Picking one of the crystals that contain gallium by its band gap

Which of 13 crystals that contain gallium has a band gap of 0.54 eV, within 0.06 eV? The band gap is calculated with PBEsol in Quantum ESPRESSO 7.5, one candidate at a time. For every candidate the mean atomic mass is known in advance. It is given in the table below.

| candidate | mean atomic mass (u) |
|---|---|
| YSc2AlGaN5 (Cm) | 34.56 |
| KGaTeO (Pmm2) | 63.10 |
| GaIn2P3 (P3m1) | 65.38 |
| GaInTe3 (P6_3/mmc) | 113.47 |
| Sc3GaIn2N6 (P2/m) | 43.19 |
| AlGa3P4 (Cm) | 45.01 |
| Ba6AlGaO10 (I-42m) | 60.04 |
| Y2Al4GaInN8 (C2/m) | 36.40 |
| GaPO4 (I-4) | 27.45 |
| LaGaIn (P-6m2) | 107.82 |
| Sc2AlGaSb4 (P3m1) | 84.21 |
| LaSc5GaN7 (Cm) | 37.96 |
| Al2Ga2Sb3N (P-4m2) | 71.59 |

Among crystals that contain gallium, a higher mean atomic mass has mostly gone with a smaller band gap in earlier results. The search uses this to pick candidates.

The search begins with GaPO4, whose band gap is 4.83 eV. The result is too high. We move to a crystal with a higher mean atomic mass, GaInTe3 (113.47 u), which gives 0.00 eV. The linear estimate from the last two results is a mean atomic mass of about 103.85 u. The closest remaining candidate is LaGaIn (107.82 u). It gives 0.00 eV. Since the value lies below the target, we take Sc2AlGaSb4, whose mean atomic mass is lower at 84.21 u. Its result is 0.55 eV. Since this lies within the tolerance, the search ends with this crystal.